Screening crystals with the fluorite structure that contain tin for a target formation energy

Using the unnamed code with PBEsol, the workflow calculates the formation energy of 8 crystals with the fluorite structure that contain tin one by one until it finds a value of 0.0816 eV/atom, within 0.0200 eV/atom. For each candidate, the volume per atom is known from previous calculations. The values are as follows.

```
candidate	volume per atom (Å³)
CuSn2	21.744
IrSn2	21.315
AuSn2	24.821
GaSn2	26.127
AgSn2	24.815
HgSn2	28.074
SnO2	10.953
PtSn2	22.442
```

The choice is guided by earlier results for crystals with the fluorite structure that contain tin, where the formation energy is mostly higher when the volume per atom is larger.

1. The first calculation, for IrSn2, yields -0.3101 eV/atom.
2. Since the result lies below the target, a crystal with a larger volume per atom is taken next: AuSn2, at 24.821 Å³, which gives -0.1488 eV/atom.
3. The result falls short of the target, so the search moves to GaSn2, whose volume per atom of 26.127 Å³ is larger. It gives 0.0773 eV/atom.

Since the result lies within the tolerance around the target of 0.0816 eV/atom, this crystal is the one sought, and the search is complete.